Target: a band gap of 6.8 eV for Sc2O3 (R-3c), give or take 0.1 eV. The setting to find is the share of Sc replaced by Al. Calculations are done with PBE0 in VASP. The crystal structures were relaxed beforehand with PBEsol, a different method from the one used here. The available settings are 0, 25, 50, 75 and 100 %. There are no runs at any other setting.

The first calculation, at 50 %, yields 7.5 eV. 75 % next, since the result is too high and a single run shows no direction. It gives 8.0 eV. A linear estimate from the last two runs gives about 15 %. The closest available setting is 25 %, and it gives 7.1 eV. On a straight line through the last two results, the target sits at about 8 %. At 0 %, the nearest setting, we get 6.8 eV. Inside the tolerance. The search finishes after four runs.